The question for AlP (wurtzite) is which biaxial strain in the (11-20) plane puts its band gap at 2.766 eV, allowing 0.040 eV either way. We find out with G0W0@LDA calculations in ABINIT 10.8.3. The geometries were not relaxed in this step, but earlier with r2SCAN. Only the settings -3.6, -2.4, -1.2 and 0 % were available for the calculations.

We start at −2.4 %, which gives 2.264 eV. Since the value is too low and one run leaves the direction open, we add a run at −3.6 %, giving 2.002 eV. A linear estimate from the last two runs puts the target near −0.1 %, so we run at 0 %, the closest setting available, and get 2.767 eV. The result is within the tolerance, so the search is complete after three runs in total.